At what biaxial strain in its plane does the electron affinity of SnSb2Te4 (single layer) reach 4.31 eV, within 0.02 eV? This is determined by calculations with r2SCAN in GPAW. Only the settings 0, +0.75, +1.5 and +3 % are available for runs.

The initial run at 0 % gives a value of 4.19 eV.
Since the first run was made at an extreme setting and returned a value that was too low, the search can continue in one direction only. The next run used +0.75 % and gave 4.31 eV.
This agrees with the target of 4.31 eV within the tolerance. The search stops.